# Finding a target band gap among crystals that contain zirconium

Which of 12 crystals that contain zirconium has a band gap of 2.010 eV, within 0.100 eV? The band gap is calculated for one candidate at a time, with PBEsol in Quantum ESPRESSO. Each crystal structure was first relaxed with PBE, then used in these calculations. For every candidate, the mean atomic mass is known in advance:

| candidate | mean atomic mass (u) |
|---|---|
| ZrSi2SnO8 (P1) | 32.84 |
| KLaZr2O6 (I-42m) | 45.64 |
| Zr3CN (R3c) | 59.94 |
| Zr2HfCN2 (I4mm) | 66.83 |
| Zr3HfSe8 (P-42m) | 90.33 |
| ZrSiC2 (P3m1) | 35.83 |
| ZrHfO4 (Cmmm) | 55.62 |
| YZrS2 (R-3m) | 61.06 |
| Zr2NbCN2 (P3m1) | 52.56 |
| Na4ZrCO6 (C2) | 24.27 |
| ZrTiO4 (Cmmm) | 33.85 |
| Zr3HfO8 (P-42m) | 48.35 |

We can use a trend here. Earlier results for crystals that contain zirconium show that the band gap is mostly smaller where the mean atomic mass is higher. This points to the next candidate.

The search begins with YZrS2. It gives 0.000 eV.

The value is below the target. Next is ZrSiC2, with a lower mean atomic mass of 35.83 u. It gives 0.882 eV.

Too low. We move to a lower mean atomic mass and pick Na4ZrCO6 (24.27 u). The result is 3.426 eV.

By a straight line through the last two points, the target needs a mean atomic mass near 30.70 u. ZrSi2SnO8 is closest, at 32.84 u, and gives 3.306 eV.

The value is above the target. Next is ZrTiO4, with a higher mean atomic mass of 33.85 u. It gives 2.052 eV.

That is close enough to 2.010 eV. The search ends after five runs.